This section determines the biaxial strain in the (001) plane at which the density of AlGa3In2As6 (Cm) equals 5.09 g/cm³ to within 0.02 g/cm³, using PET-OMAD-S calculations in UPET 0.3.1. Runs can be performed at -2.4, -1.2, 0, +1.2 and +2.4 % and at no other settings.

The initial run is made at 0 % and yields 5.18 g/cm³. The current value is too high. It is known that stretching a crystal usually lowers its density. The search therefore moves to +2.4 %, which yields 4.99 g/cm³.

A straight line through the last two runs reaches the target at about +1.1 %. The nearest available setting, +1.2 %, gives 5.08 g/cm³. With this result inside the tolerance, the search ends.